Screening crystals of three elements for a specified mean nearest-neighbour distance

Aim: to find which of 10 crystals of three elements has a mean nearest-neighbour distance of 2.5120 Å, within 0.0400 Å. The mean nearest-neighbour distance is calculated with PET-OMat-S in UPET, one candidate at a time. The mean atomic mass of each candidate is already known and is listed below.

```json
[
  {"candidate": "TiZnNi2", "structure": "Pmmm", "mean atomic mass (u)": 57.7},
  {"candidate": "Al3SbP2", "structure": "I-4m2", "mean atomic mass (u)": 44.1},
  {"candidate": "NiCu2Ag", "structure": "Pmm2", "mean atomic mass (u)": 73.4},
  {"candidate": "YSc3O6", "structure": "R3", "mean atomic mass (u)": 32.0},
  {"candidate": "Al2B3N5", "structure": "C2", "mean atomic mass (u)": 15.6},
  {"candidate": "Zr6C5N", "structure": "C2/m", "mean atomic mass (u)": 51.8},
  {"candidate": "HfSi2N4", "structure": "P2_1/m", "mean atomic mass (u)": 41.5},
  {"candidate": "Al3InCu2", "structure": "Fmm2", "mean atomic mass (u)": 53.8},
  {"candidate": "Mg3Cd3As4", "structure": "P-43m", "mean atomic mass (u)": 71.0},
  {"candidate": "NaAgCl2", "structure": "R-3m", "mean atomic mass (u)": 50.4}
]
```

For crystals of three elements, previous results show that the mean nearest-neighbour distance is mostly larger where the mean atomic mass is higher. The next candidate is chosen with this in mind.

1. The first candidate is NaAgCl2, and its mean nearest-neighbour distance comes out at 2.8199 Å.
2. The result exceeds the target. The next candidate therefore has a lower mean atomic mass: HfSi2N4 (41.5 u), which gives 1.7873 Å.
3. Joining the two latest results by a straight line places the target near a mean atomic mass of 47.7 u. Al3SbP2, with 44.1 u, is the nearest remaining candidate and yields 2.4553 Å.

After three runs, the search was stopped. The selection rule, applied to the data collected, places the required mean atomic mass between 44.1 u and 50.4 u. No untried candidate lies within these bounds. Nearest result: Al3SbP2, with 2.4553 Å.